Adjusting biaxial strain in the (001) plane to reach a chosen maximum zone-centre phonon frequency without LO shift in CdTe (zinc blende)

The question is at which biaxial strain in the (001) plane the maximum zone-centre phonon frequency without LO shift of CdTe (zinc blende) comes to 141.8 cm⁻¹, within 0.4 cm⁻¹. The runs use PBEsol in Quantum ESPRESSO 7.5. Runs are possible only at -2, -1, 0, +1 and +2 %.

The first run, at -1 %, gives 144.8 cm⁻¹.

Too high. With one run, the way to go is unclear. The second run, at +1 %, gives 140.7 cm⁻¹.

From the last two runs, a straight line puts the target at about +0.5 %. At 0 %, the closest setting, the run gives 141.7 cm⁻¹.

This matches 141.8 cm⁻¹ within the tolerance. The search stops after three runs.